### Adjusting the mean nearest-neighbour distance of CoBiS3 (P4mm) by strain along [001] under uniaxial stress

The question for CoBiS3 (P4mm) is at which strain along [001] under uniaxial stress its mean nearest-neighbour distance reaches 2.2964 Å, within 0.0006 Å. We answer it with PBEsol calculations in VASP. It is worth keeping in mind that the runs are limited to a fixed set of settings, namely -2, -1, 0, +1 and +2 %.

At 0 %, the starting point, the result is 2.2988 Å. As stretching a crystal usually moves its atoms apart, and the present value is too high, the search moves towards -1 %. With this setting we obtain 2.2960 Å. This result is close enough to the target of 2.2964 Å, and the search stops after two runs. An interpolation between the runs suggests that the value would be exactly 2.2964 Å at about -0.86 %.